It was to be found which of 10 crystals that contain magnesium reaches a minimum direct gap of 1.43 eV, within 0.10 eV. For this, the candidates were calculated one at a time with PBE, using GPAW.

The following table lists the mean atomic mass of each candidate, as already known:

\begin{tabular}{lrr}
\hline
candidate & structure & mean atomic mass (u) \\
\hline
Mg2CdO3 & P3m1 & 34.8 \\
MgZnAl4O8 & F-43m & 23.3 \\
MgZn2CdTe4 & Pm & 97.2 \\
CaMgF4 & Cmc2\_1 & 23.4 \\
MgSeO4 & Cmcm & 27.9 \\
MgZnCdSe3 & P3m1 & 73.2 \\
MgZnTe2O8 & P2 & 39.4 \\
MgHfCu2Te4 & I-4 & 105.0 \\
NaMgSb & P4/nmm & 56.4 \\
MgGe2PbN4 & Cm & 54.1 \\
\hline
\end{tabular}

The candidates were chosen with the help of earlier results for crystals that contain magnesium, in which a higher mean atomic mass mostly goes together with a smaller minimum direct gap. A value of 0.97 eV was obtained for MgZn2CdTe4, the first candidate. Too low, so the search moved to a lower mean atomic mass, choosing MgZnCdSe3 at 73.2 u. It gave 0.98 eV. To bring the result up, NaMgSb was taken next, as its mean atomic mass of 56.4 u is lower. It gave 1.15 eV. A straight line through the last two results puts the target at a mean atomic mass of about 28.7 u. Of the candidates left, MgSeO4 comes nearest (27.9 u), and it gave 3.08 eV. The last two results, joined by a straight line, reach the target at a mean atomic mass of about 52.3 u. The candidate nearest to this, MgGe2PbN4 (54.1 u), gave 1.43 eV. This agrees with the target of 1.43 eV within the tolerance, and the search was concluded with this crystal. In total, five runs were made.